Screening crystals that contain silver for a target bulk modulus

Among 12 crystals that contain silver, we search for one with a bulk modulus of 242.0 GPa, within 9.0 GPa. Candidates are calculated one at a time with PET-OMAD-S in UPET. The formation energy of each candidate is known from earlier calculations:

| candidate | formation energy (eV/atom) |
|---|---|
| InAg3Au3Sn (P3m1) | -0.084 |
| Cs2InAgI6 (P4/mmm) | -0.979 |
| AlGaAg2Se2S2 (P-4) | -0.559 |
| AgAuSn (I4/mmm) | -0.126 |
| AlCu2Ag (R3m) | -0.095 |
| KIn6Ag4 (P-6m2) | -0.099 |
| Ag2AsPN4 (I-4) | 0.202 |
| CuAg3I4 (P-43m) | -0.284 |
| NaLiAg6I8 (F-43m) | -0.547 |
| AgPtW2 (Pmm2) | 0.230 |
| Zn2CuAg (P4/mmm) | -0.089 |
| AgPtRu3 (R3m) | 0.234 |

Among crystals that contain silver, a higher formation energy has mostly gone with a higher bulk modulus in earlier results. The search uses this as a guide.

First, AlGaAg2Se2S2 is calculated: 62.9 GPa. The value is below the target. A candidate with a higher formation energy, AgPtRu3 at 0.234 eV/atom, gives 240.0 GPa. This crystal satisfies the target within tolerance and is the one sought.